At which biaxial strain in the (10-10) plane does the volume per atom of TaNbN2 (P-6m2) reach 10.65 Å³, within 0.03 Å³? We answer this with calculations using PBEsol in CP2K. Runs can be done at 0, +1.2, +2.4 and +3.6 %, and at no other setting.

The first setting tried is +3.6 %, which gives 11.01 Å³. The next run uses +2.4 % and gives 10.84 Å³. This choice follows from two facts: the value so far is too high, and stretching a crystal usually gives it more volume. A straight line through the last two runs reaches the target at about +1.1 %. The nearest available setting is +1.2 %, and it gives 10.66 Å³. The value is close enough to the target of 10.65 Å³, so no further run is needed.

For reference, the runs described so far are given below in the order of calculation.

```
strain (%),volume per atom (Å³)
3.6,11.01
2.4,10.84
1.2,10.66
```